**A search over crystals that contain germanium for a given band gap**

Among 13 crystals that contain germanium, one is sought with a band gap of 2.1 eV, within 0.1 eV. Since each band gap must be calculated with MS2 in VASP, the candidates are taken one by one. Structural relaxation was carried out beforehand, with PBE.

The table below lists the candidates together with their mean atomic mass, which is already known.

```
candidate    structure  mean atomic mass (u)
AuGeN           P6_3mc                 94.54
MgGeO3          I4/mcm                 28.99
Ni4Si3Ge            Pm                 48.96
HfGeO3            Amm2                 59.82
Si3Ge3Pb2C2       Imm2                 74.06
NiPtGe              Pm                108.80
TiGe3O8           C2/m                 32.81
SiGeO4            P2_1                 27.45
HfTiSiGeO8       I-4m2                 37.92
MgGeN2            Ima2                 31.24
NaGeN           P6_3mc                 36.54
In2Ge2O7         Fd-3m                 44.26
Si8Ge3Sn          P3m1                 46.77
```

Among crystals that contain germanium, a higher mean atomic mass has mostly been found together with a smaller band gap in earlier results. The search makes use of this. The first candidate is In2Ge2O7, and its band gap comes out as 1.3 eV. Since the value lies below the target, MgGeO3 follows, with its lower mean atomic mass of 28.99 u. It yields 2.5 eV. According to a straight line through the last two points, the target lies at a mean atomic mass of about 34.08 u. The remaining candidate closest to this is TiGe3O8 (32.81 u), giving 2.1 eV. This crystal is therefore the one that was sought, and the search ends here.